Finding a target surface energy among films with (11-20) faces

Using r2SCAN in VASP, I calculate the surface energy of 11 films with (11-20) faces one by one until one comes to 1.039 J/m², within 0.040 J/m². From earlier calculations I already know the mean nearest-neighbour distance of every candidate:

| candidate | crystal structure | film | mean nearest-neighbour distance (Å) |
|---|---|---|---|
| Ag2O(11-20) | CdI2 type | 7.7 Å | 2.2610 |
| MoB2(11-20) | P6/mmm | 13.6 Å | 1.9503 |
| SnPb4TeS4(11-20) | R3m | 4.2 Å | 2.7243 |
| CaSiGe(11-20) | R3m | 11.7 Å | 2.6065 |
| AlTlAsP(11-20) | P3m1 | 10.3 Å | 2.4496 |
| PdTeSe(11-20) | P3m1 | 7.9 Å | 2.5777 |
| Ga2AsP(11-20) | R3m | 5.9 Å | 2.3635 |
| CaBe2As2(11-20) | P-3m1 | 7.7 Å | 2.3683 |
| B3SbAs2(11-20) | P3m1 | 5.2 Å | 2.0764 |
| Si2Ge2SnC(11-20) | P3m1 | 3.8 Å | 2.1119 |
| K4HgP2(11-20) | R-3m | 8.4 Å | 2.8443 |

Among films with (11-20) faces, earlier results show that a larger mean nearest-neighbour distance mostly comes with a lower surface energy. So I use the mean nearest-neighbour distance to decide which candidate to try.

1. I begin the search with PdTeSe(11-20) and obtain 0.685 J/m².
2. I need a higher value, so I go to a crystal with a smaller mean nearest-neighbour distance. For CaBe2As2(11-20), with 2.3683 Å, I get 0.705 J/m².
3. Since the value is too low, I move to Ag2O(11-20), whose mean nearest-neighbour distance is smaller at 2.2610 Å. The result is 1.065 J/m².

With this result I have found the crystal I was looking for.